Calculations with PBEsol in the unnamed plane-wave code were used to find which of 12 films that contain silicon has a work function of 4.539 eV, within 0.030 eV. We calculated one candidate at a time.

Earlier calculations provide the mean nearest-neighbour distance for every candidate. These values are given in the following table.

```
candidate,crystal structure,film,mean nearest-neighbour distance (Å)
Si6GeC(11-20),R3m,9.2 Å,2.17
NiPtSi2(010),–,"12 Å, Pt at the surface",2.31
ZrTiSi2(100),Pmn2_1,3.7 Å,2.50
MoSi2(11-20),P6_222,3.8 Å,2.48
AgSi4(100),Fmmm,7.4 Å,2.41
TaW2Si6(100),C2/m,15.8 Å,2.58
MoSiSn(0001),P3_212,9.3 Å,2.56
FeSi(110),–,"14 Å, Fe at the surface",2.33
VReSi4(100),–,"8 Å, Si at the surface",2.50
ZrSi(100),Pnma,10.4 Å,2.56
CoPdSi2(001),P2_1,13.8 Å,2.33
TiTa2Si2(100),P4/mbm,6.6 Å,2.51
```

For films that contain silicon, earlier results indicate that the work function is mostly smaller where the mean nearest-neighbour distance is larger. The choice of candidates follows this trend.

The first calculation, for FeSi(110), gave 5.030 eV. Since the value was above the target, we chose a crystal with a larger mean nearest-neighbour distance. The choice was MoSi2(11-20), at 2.48 Å, which gave 4.543 eV. It is therefore the crystal that was looked for. The search required two runs.